Tuning the electron affinity of InS (P6_3/mmc) through the number of layers

The aim here is to find the number of layers at which InS (P6_3/mmc) has an electron affinity of 4.79 eV, to within 0.02 eV, using PBE+D3(BJ) in VASP 6.6.1. We can run calculations at 1, 2, 3 and 4 layers, and at no other settings.

The search begins at 2 layers, with a result of 4.66 eV. The result lies below the target. To learn which way to go, we add a run at 1 layer, which gives 4.48 eV. That step led away from the target. Trying 3 layers, on the opposite side, gives 4.74 eV. The step helped, though not enough. Continuing to 4 layers gives 4.79 eV. This is close enough to the target of 4.79 eV, within the tolerance, and the search ends after four runs.